Here the question is at which pressure the lattice parameter a of KBiO2 (R-3m) comes to 3.5107 Å (within 0.0080 Å). Calculations with PBE in GPAW 26.7.0 provide the answer. Runs are available at 0, 5, 10 and 15 GPa and at no other settings.

At 0 GPa, the starting point, the result is 3.6235 Å.

The value so far is too high. Since pressure usually shortens the lattice parameters, the next run moved to 5 GPa, which gave 3.5589 Å.

Following a straight line through the two most recent runs, we expect the target around 8.7 GPa. At 10 GPa, the nearest available setting, we obtain 3.5091 Å.

This is close enough to 3.5107 Å to satisfy the tolerance, and the search stops at this point.